The target is a band gap of 1.922 eV, with a tolerance of 0.100 eV. We compute candidates from 10 crystals that contain zinc one after the other, using WC in FLEUR. Before these calculations, we relax the crystal structures with PBE. For each candidate we already know the mean atomic mass, given below:

<table>
<tr><th>candidate</th><th>mean atomic mass (u)</th></tr>
<tr><td>ZnF2 (rutile)</td><td>34</td></tr>
<tr><td>Zn2CoAg (P4/mmm)</td><td>74</td></tr>
<tr><td>ZnS (P6_3mc)</td><td>49</td></tr>
<tr><td>ZnAl4CdO8 (F-43m)</td><td>30</td></tr>
<tr><td>ZnGaInTe4 (I-4)</td><td>109</td></tr>
<tr><td>ZnBeO2 (Cm)</td><td>27</td></tr>
<tr><td>MgZn4GaOs2 (R-3m)</td><td>92</td></tr>
<tr><td>Zn2Hg3PbS6 (P3m1)</td><td>94</td></tr>
<tr><td>ZnSe (wurtzite)</td><td>72</td></tr>
<tr><td>MgZn2Se3 (P3m1)</td><td>65</td></tr>
</table>

Among crystals that contain zinc, a higher mean atomic mass has mostly gone together with a smaller band gap in earlier results, and the search makes use of this.

The search opens with ZnBeO2. Its band gap is 2.555 eV. To lower the result, we pick ZnS, whose mean atomic mass is higher at 49 u. The calculation gives 1.887 eV. The value meets the target of 1.922 eV within the tolerance, so this crystal is the one we want.